Sought is a crystal among 11 crystals that contain rubidium whose band gap lies within 0.3 eV of 1.6 eV. Calculations use MS2 in GPAW 26.7.0, one candidate after another. All structures come from an earlier relaxation with PBEsol, a different method. Known in advance is the mean atomic mass of every candidate:

```
candidate         structure  mean atomic mass (u)
RbAlF4               P4/mbm                    31
RbLuO2                 R-3m                    73
Rb2AuSbI6            P4/mmm                   125
Rb2KFeF6              Fm-3m                    38
RbSbF6                  R-3                    40
CsRbTeSe4                Cm                    95
RbKAl2F8               Cmmm                    28
Rb2AgSbI6            P4/mmm                   116
Rb2GaAuF6             Fm-3m                    55
Rb2GaAuH6             Fm-3m                    44
RbPbBr3    cubic perovskite                   106
```

Among crystals that contain rubidium, a higher mean atomic mass has mostly gone with a smaller band gap in earlier results, so the search uses this as a guide.

1. The first candidate is RbKAl2F8, with a band gap of 7.7 eV.
2. To bring the value down, RbPbBr3 is taken next, since its mean atomic mass is higher (106 u). The result is 1.6 eV.

That matches the target of 1.6 eV, and the search stops after two runs.